The target is a shear modulus of 67 GPa, with a tolerance of 3 GPa, and the candidates are 11 crystals of space group P6_3/mmc. Their shear modulus is calculated individually with PET-OMat-S in UPET. Earlier calculations provide the mean nearest-neighbour distance for all candidates. These values are collected below.

```
candidate  mean nearest-neighbour distance (Å)
MnAl2Si                                 2.4638
LuIn3C3                                 2.3180
Cr4AlN3                                 2.0877
Nb4GeC3                                 2.2885
Zn3Pt2                                  2.5830
TaAl2C2                                 2.1001
CrNiGe                                  2.4569
Li3As                                   2.5499
ScIn3C3                                 2.2925
LiErTa                                  2.8042
LiMg2                                   3.0501
```

For crystals of space group P6_3/mmc, previous calculations indicate that the shear modulus is mostly lower where the mean nearest-neighbour distance is larger. The candidates are selected on this basis.

For LiErTa, the first candidate, the calculation gives 23 GPa.

The value lies below the target. Choosing a smaller mean nearest-neighbour distance, the next candidate is CrNiGe at 2.4569 Å, giving 69 GPa.

The crystal thus meets the target of 67 GPa, and no further candidate is examined.